### Search among crystals with the rock-salt structure for a target elastic constant C44

The aim was to find which of 13 crystals with the rock-salt structure had an elastic constant C44 of 17.61 GPa, within 1.00 GPa. The elastic constant C44 was calculated for one candidate at a time with PET-OMAD-S in UPET.

The table below lists the mean nearest-neighbour distance of the candidates, taken from earlier calculations.

```
candidate,mean nearest-neighbour distance (Å)
KH,2.80
SnPb,3.12
CdTe,3.00
SnSe,2.97
YS,2.73
TiN,2.10
LiH,1.98
ScS,2.57
PdSe,2.60
CsBr,3.59
NaH,2.40
SnSb,3.04
TiB,2.24
```

Candidates were chosen using a trend seen in earlier results for crystals with the rock-salt structure, where a larger mean nearest-neighbour distance mostly came with a lower elastic constant C44.

The search started from SnPb, which gave 5.39 GPa.

To raise the value, a smaller mean nearest-neighbour distance was needed. SnSe, with a mean nearest-neighbour distance of 2.97 Å, came next and gave 9.97 GPa.

A linear estimate from the last two results placed the target near a mean nearest-neighbour distance of 2.72 Å. The closest remaining candidate was YS, at 2.73 Å, which gave 17.50 GPa.

This crystal satisfied the target within the tolerance, and no further candidates were checked.